Using WC in FLEUR MaX-R8.1, the effective electron mass is calculated for one candidate after another, in order to find which of 13 crystals that contain sodium reaches 0.236 mₑ within 0.020 mₑ. The geometries used here come from a relaxation carried out beforehand with PBEsol.

Earlier calculations give the following values of band gap for the candidates.

| candidate | structure | band gap (eV) |
|---|---|---|
| CsNaPb2Cl6 | P4/mmm | 1.9 |
| Na3LiH4 | Pm-3m | 3.4 |
| NaTlO2 | R-3m | 0.7 |
| NaLiHgTe2 | P-4m2 | 0.3 |
| NaLiS2 | P6_3/mmc | 0.9 |
| Na8SeS3 | Pm-3m | 2.3 |
| NaLi7Se4 | P-43m | 2.9 |
| NaCuS | P4/nmm | 0.3 |
| NaLiS2 | P3m1 | 1.1 |
| Na3Sb | P6_3/mmc | 0.4 |
| NaCoO2 | R-3m | 0.9 |
| NaAlTe2 | I4/mcm | 1.2 |
| Na8Se3S | Pm-3m | 2.1 |

Earlier results for crystals that contain sodium show that those with a larger band gap mostly have a larger effective electron mass. This guides the choice of candidates. The first crystal calculated is NaAlTe2, with a result of 0.280 mₑ. The result lies above the target. The next choice is therefore NaLiS2 (P3m1), whose band gap of 1.1 eV is smaller. Its result is 0.487 mₑ. The value for NaLiS2 (P3m1) departs from the target, contrary to expectation from the band gap. Other factors evidently play a part. The search proceeds. Since the value is too high, a candidate with a smaller band gap is chosen, namely NaLiHgTe2 (0.3 eV). The calculation gives 0.061 mₑ. The last two results, joined by a straight line, point to a band gap of about 0.6 eV. The nearest candidate left is NaTlO2 (0.7 eV), which gives 0.230 mₑ. The result matches the target of 0.236 mₑ within the tolerance, so this crystal is the one looked for, found after four runs.